Dependence of the lattice parameter a of Cs2GaAgCl6 (P4/mmm) on pressure

For Cs2GaAgCl6 (P4/mmm), the pressure that gives a lattice parameter a of 4.9181 Å within 0.0070 Å is determined with PBEsol, using VASP 6.6.1. The available settings are limited to 0, 1, 2, 3 and 4 GPa.

A first run is made at 0 GPa and gives 5.0539 Å. The value obtained so far is too high. Since pressure usually shortens the lattice parameters, 2 GPa was run next, and 4.9810 Å was obtained. A straight-line estimate through the last two points gives about 3.7 GPa. The nearest available setting is 4 GPa, and it yields 4.9217 Å. With this, 4.9181 Å is reached within the tolerance, and no further setting is tried.

The runs are summarized in the following table in order of execution.

```
pressure (GPa)   a (Å)
0               5.0539
2               4.9810
4               4.9217
```